Which of 11 crystals of four elements has a refractive index of 1.8 within 0.1? Candidates are calculated one after the other with PBE in VASP 6.6.1.

Values of minimum direct gap for each candidate, from earlier calculations, are listed below.

\begin{tabular}{lrr}
\hline
candidate & structure & minimum direct gap (eV) \\
\hline
Sr2AlSbO6 & Fm-3m & 1.85 \\
Cs2YAgCl6 & Fm-3m & 4.13 \\
BaSrTi2O6 & R3m & 2.35 \\
Zn2BeTeS2 & Imm2 & 1.38 \\
SrNbAsO6 & P312 & 2.33 \\
Ag5PS4Cl2 & Amm2 & 1.62 \\
ZrHfCd2O6 & R3 & 2.56 \\
LiPbBO4 & I-4 & 1.65 \\
ScAlGa2N4 & P-42m & 2.73 \\
Sr2HfTiO6 & Fm-3m & 2.47 \\
YScIn2N4 & Pmm2 & 1.37 \\
\hline
\end{tabular}

Among crystals of four elements, a larger minimum direct gap has mostly been found together with a lower refractive index in earlier results. This trend is used to select candidates.

Starting with Sr2HfTiO6, the result is 2.3. Since the value is above the target, Cs2YAgCl6 is chosen next for its larger minimum direct gap of 4.13 eV. It yields 1.8. With this result the target of 1.8 is met. This is the crystal sought.